# Matching the minimum direct gap of GaTe (P6_3/mmc) to a goal through the number of layers

We want to find the number of layers at which GaTe (P6_3/mmc) has a minimum direct gap of 0.937 eV, give or take 0.050 eV. To find it, we run PBE+D3(BJ) calculations in GPAW. The available settings are limited to 1, 2, 3 and 4 layers.

The first run, at 1 layer, gives 1.940 eV. The value from the first run, made at one end of the range of settings, is too high. The remaining candidates all lie on one side of it. Taking 3 layers next, we get 1.082 eV. Still short of the target, though closer. Going further, to 4 layers, we obtain 0.944 eV. This lies within the tolerance around the target of 0.937 eV, and the search stops after three runs.